## Tuning the lattice parameter b of NbWSi3Ge (Cm) through the pressure

We want the lattice parameter b of NbWSi3Ge (Cm) to equal 3.2334 Å, within 0.0020 Å. The setting we vary is the pressure. Each run is a MACE-MPA-0 calculation in MACE. Keep in mind that only a few settings are available. They are 0, 2, 4 and 8 GPa.

Let us start with 0 GPa. The result is 3.2734 Å. The current value is too high. Here the physics helps, since pressure usually shortens the lattice parameters. The next setting is therefore 2 GPa. It gives 3.2622 Å. Draw a straight line through the last two runs. It reaches the target at about 7.1 GPa. The nearest available setting is 8 GPa, which gives 3.2322 Å. This result is within the tolerance. No more runs are needed.